The target is an electron affinity of 2.41 eV, with a tolerance of 0.04 eV. We compute candidates from 11 films with (010) faces one after the other, using HSE06 in VASP 6.6.1. We take the crystal structures as relaxed with PBEsol and do not relax them again.

We take the band gap of each candidate from earlier calculations and collect it in the table below.

| candidate | crystal structure | film | band gap (eV) |
|---|---|---|---|
| GeSn4Te2S3(010) | R3m | 8.3 Å | 1.234 |
| TiSiN2O(010) | Cc | 8.7 Å | 2.971 |
| Ge3SnTe4(010) | Cm | 8.4 Å | 0.842 |
| AlGa2In2P5(010) | Imm2 | 4.0 Å | 2.492 |
| ZnCd3Se2S2(010) | Cm | 10.3 Å | 2.732 |
| Ge3Sn2Te3Se2(010) | Cm | 8.3 Å | 0.999 |
| ScInN2(010) | C2/m | 8.1 Å | 0.588 |
| ZnGeN2(010) | Pna2_1 | 12.8 Å | 2.930 |
| SiGe(010) | Imm2 | 19.4 Å, H-capped | 0.976 |
| SiGe3Sn2(010) | Cm | 8.4 Å, H-capped | 1.678 |
| ZrTiO4(010) | P2/c | 11.0 Å | 4.381 |

Among films with (010) faces, a larger band gap has mostly gone together with a smaller electron affinity in earlier results, and the search makes use of this. Candidate one is SiGe3Sn2(010), which yields 3.23 eV. Too high. Next comes ZrTiO4(010), with a larger band gap of 4.381 eV. We obtain 2.42 eV. With its value inside the tolerance around the target of 2.41 eV, this crystal completes the search after two runs.